Calculations with PBE0 in VASP 6.6.1 were performed for one candidate at a time, to identify which of 16 crystals with the zinc-blende structure has a minimum direct gap of 2.3 eV within 0.1 eV. Structural relaxation was carried out beforehand with r2SCAN. The following table lists the known mean atomic mass of each candidate.

| candidate | mean atomic mass (u) |
|---|---|
| SiGe | 50.4 |
| BP | 20.9 |
| SiC | 20.0 |
| GaAs | 72.3 |
| CdSe | 95.7 |
| TiC | 29.9 |
| GaSb | 95.7 |
| ZrC | 51.6 |
| MgSe | 51.6 |
| HgTe | 164.1 |
| ZnSe | 72.2 |
| AlP | 29.0 |
| SiSn | 73.4 |
| GaP | 50.3 |
| AlAs | 51.0 |
| SnC | 65.4 |

Within crystals with the zinc-blende structure, earlier results link a higher mean atomic mass to a smaller minimum direct gap in most cases. The candidates were chosen on this basis. Starting with MgSe, the minimum direct gap comes out as 4.3 eV. The value lies above the target. CdSe, whose mean atomic mass is higher at 95.7 u, was calculated next and gives 2.1 eV. The value lies below the target. SiSn, whose mean atomic mass is lower at 73.4 u, was calculated next and gives 2.0 eV. Against the rule of thumb, SiSn lies further from the target. Other factors than the mean atomic mass evidently matter. The search continues. To raise the result, a candidate with a lower mean atomic mass was selected: SnC, with 65.4 u. It gives 2.3 eV. With this result within the tolerance, the search is complete. It required four runs.